Using SIESTA 5.4.2 with vdW-DF2, we search for the thickness of a film with (010) faces at which NiSi (Pmmn) reaches a work function of 4.818 eV, within 0.004 eV. Before these calculations, the structures had been relaxed with another method, PBEsol. Calculations are available only at the following settings: 6.5, 8.1, 9.8 and 11.4 Å.

At 6.5 Å, the first calculation gives 4.771 eV. Since the first run already sat at one end of the range of settings and its value was too low, the remaining candidates all lie on one side of it. Of these, 8.1 Å comes next, and it gives 4.817 eV. The result lies within the tolerance, so no further runs are needed.